**Dependence of the minimum direct gap of Al2Se3 (R3) on biaxial strain in the (0001) plane**

For Al2Se3 (R3), the biaxial strain in the (0001) plane is varied until the minimum direct gap is within 0.010 eV of 1.515 eV. All runs use r2SCAN in VASP 6.6.1. Calculations are available only at 0, +0.75, +1.5 and +2.25 %.

The search starts at 0 %, which gives 1.684 eV. Result of the first run, at an extreme setting: too high. Settings on one side are therefore excluded, and +0.75 % is run next. It gives 1.613 eV. From the last two points, a straight line predicts the target at about +1.79 %. Running at +1.5 %, the nearest available value, gives 1.542 eV. The value moved toward the target but did not reach it, so +2.25 % is tried next. It gives 1.468 eV. No setting reaches the target. +1.5 % and +2.25 % are neighbouring settings whose results bracket 1.515 eV, but neither lies within the tolerance. The closest is +1.5 %, with 1.542 eV. Linear interpolation between the two results reaches 1.515 eV at about +1.77 %.